We want to find which of 11 crystals of space group I4mm has a formation energy of -1.009 eV/atom, within 0.070 eV/atom. We calculate the formation energy for one candidate at a time with r2SCAN in GPAW. Before the search, we collect the known mean atomic mass of every candidate in a table.

```
candidate   mean atomic mass (u)
InCu2Au2Sn                   126
K2WBr5Cl                      77
WSiGe                         95
Ba4BiSb                      147
Pd4SiGe3                      84
CeCdCuO4                      54
SrPtGe3                      100
K2SnI4BrCl                    91
ZrTiPb2O6                     65
TaNb2CN2                      68
SrPd2BiP                     108
```

The choice follows a trend from earlier results. In crystals of space group I4mm, the formation energy is mostly higher when the mean atomic mass is higher. The search opens with ZrTiPb2O6, which gives -2.615 eV/atom. This is below the target, so we pick a crystal with a higher mean atomic mass next: InCu2Au2Sn, with a mean atomic mass of 126 u. It gives -0.117 eV/atom. Because the result is too high, we move to a lower mean atomic mass and choose WSiGe (95 u). Its result is -0.071 eV/atom. With WSiGe, the result moves the wrong way, contrary to the rule of thumb. This shows that more than the mean atomic mass matters, so we keep searching. To bring the result down, we look for a crystal with a lower mean atomic mass. TaNb2CN2, at 68 u, gives -0.979 eV/atom. That is close enough to -1.009 eV/atom, and the search ends with this crystal.